Using r2SCAN in VASP 6.6.1, I looked for the biaxial strain in the (001) plane that brings the effective electron mass of TiSiO4 (Pnc2) to 2.23 mₑ, to within 0.02 mₑ. The structures used here come from an earlier relaxation with PBE, not with the method used for these values. Keep in mind that we can run it at -3, -2, -1 and 0 %, and at no other setting.

At 0 %, the first calculation gave 2.34 mₑ. Next comes -1 %, with a result of 2.22 mₑ. The reason for this choice is that the first run, at an end of the available settings, gave a value that was too high, which leaves only one side open.

That meets the target within the tolerance, so there was no need to go further. In all, the search used two runs. Interpolating between the runs, exactly 2.23 mₑ would be reached at about -0.92 %.